### Fermi velocity of AlNi (CsCl type) versus pressure: search for a target value

The aim is to find the pressure at which the Fermi velocity of AlNi (CsCl type) reaches 7.51 ×10⁵ m/s, within 0.01 ×10⁵ m/s. Calculations with r2SCAN in GPAW 26.7.0 are used. Results can be obtained for 0, 2.5, 5 and 10 GPa, but not for intermediate or other settings.

Starting at 0 GPa, the result is 7.49 ×10⁵ m/s. With the value of the first run too low at the extreme setting, the search can proceed in one direction only. It continues with 2.5 GPa, giving 7.54 ×10⁵ m/s. None of the available settings meets the target. The results for 0 GPa and 2.5 GPa, which are neighbours, enclose 7.51 ×10⁵ m/s but both lie outside the tolerance. Of the two, 0 GPa is closer, with 7.49 ×10⁵ m/s. Linear interpolation gives an estimate of about 1.0 GPa.